**Finding a target Young's modulus among crystals of space group Cm that contain arsenic**

The goal is to find, among 10 crystals of space group Cm that contain arsenic, one with a Young's modulus of 72.00 GPa ± 2.00 GPa. Each candidate is calculated with PET-OMat-S in UPET.

The volume per atom of each candidate is known from earlier calculations:

```
candidate     volume per atom (Å³)
Al4GaAsP4                    21.38
Al3In3Sb4AsP                 30.25
Cs4Sb3AsP2                   45.85
Al2In4Sb3As3                 30.69
Al5InAs3P3                   23.04
Al4InAs2P3                   22.83
Ca4LiGaAs4                   24.64
Ga4In2As3N3                  18.59
Al2Ga3As4P                   23.09
In5Sb2As2P                   31.56
```

Previous results for crystals of space group Cm that contain arsenic show volume per atom and Young's modulus moving in opposite directions in most cases, with a larger volume per atom usually paired with a lower Young's modulus. This guides the selection.

We start with Al2In4Sb3As3. Its Young's modulus comes out as 57.70 GPa.

The result is below the target. We move to a smaller volume per atom and try Ca4LiGaAs4 (24.64 Å³), which gives 62.58 GPa.

Too low. The next candidate, Al4InAs2P3, has a smaller volume per atom of 22.83 Å³ and gives 101.06 GPa.

A straight line through the last two results puts the target at a volume per atom of about 24.20 Å³. Of the remaining candidates, Al2Ga3As4P comes nearest (23.09 Å³) and gives 101.04 GPa.

The search was aimed at 72.00 GPa and is now closed without a result. Going by the results and the rule used to pick candidates, the volume per atom should lie between 23.09 Å³ and 24.64 Å³. No untried candidate sits in that interval. The best approach came from Ca4LiGaAs4, with 62.58 GPa.